At which biaxial strain in the (0001) plane does the elastic constant C12 of InN (wurtzite) come to 96 GPa, within 2 GPa? We answer this with PBEsol calculations in Quantum ESPRESSO. Only the settings 0, +1.5, +3 and +4.5 % are available for runs.

We start at 0 % and obtain 108 GPa. Result of the first run: too high, at the end of the range of settings. The search therefore continues on the one remaining side, with +3 %, which gives 81 GPa. A straight line through the last two results meets the target at about +1.3 %, so we run at the nearest available setting, +1.5 %, and get 95 GPa. This is within tolerance of the target, so the search ends.